Screening films that contain zirconium for a given value of minimum direct gap

One candidate at a time, r2SCAN calculations in the unnamed code give the minimum direct gap of 12 films that contain zirconium, with the aim of reaching 3.18 eV within 0.20 eV.

Earlier calculations provide the mean nearest-neighbour distance for every candidate, as listed in the table.

```
candidate       crystal structure                     film  mean nearest-neighbour distance (Å)
ZrHfC2(10-10)                R-3m                    3.8 Å                                2.162
ZrTi3O8(010)                 Cmmm                    9.8 Å                                1.911
ZrHfO4(001)               P-42_1m                    6.4 Å                                1.953
Li2MgZrO4(100)              I-4m2                    6.3 Å                                2.045
ZrHf3O8(100)                 Cmmm                    6.8 Å                                1.988
Ba2ZrO4(100)               I4/mmm                    6.3 Å                                2.237
ZrGe2O6(10-11)                  –   12 Å, O at the surface                                1.869
Zr2SeO3(010)                    –  10 Å, Se at the surface                                2.207
ZrCoBi(110)          half-Heusler                    8.8 Å                                2.534
ScZrTaO6(100)              P4_2nm                    7.2 Å                                1.956
Zr3HfO8(010)                 Immm                   10.4 Å                                2.023
ZrO2(010)                  Pca2_1                   10.2 Å                                2.066
```

Since earlier results for films that contain zirconium show that those with a larger mean nearest-neighbour distance mostly have a smaller minimum direct gap, the mean nearest-neighbour distance of each candidate offered a guide to where its minimum direct gap would lie.

The first candidate is ZrHf3O8(100), and its minimum direct gap comes out as 4.56 eV.

The result is too high. Turning to a larger mean nearest-neighbour distance, the next candidate is Zr2SeO3(010) (2.207 Å), which gives 2.31 eV.

According to a straight line through the last two results, a mean nearest-neighbour distance of about 2.122 Å should meet the target. The closest of the remaining crystals is ZrHfC2(10-10), with 2.162 Å, which gives 0.64 eV.

With ZrHfC2(10-10), the result moved in the wrong direction, so the mean nearest-neighbour distance does not fully determine the outcome. The search continues from here. With the value too low, a candidate with a smaller mean nearest-neighbour distance follows. Zr3HfO8(010), whose mean nearest-neighbour distance is 2.023 Å, gives 3.17 eV.

The search ends here, as this crystal is the one that was looked for.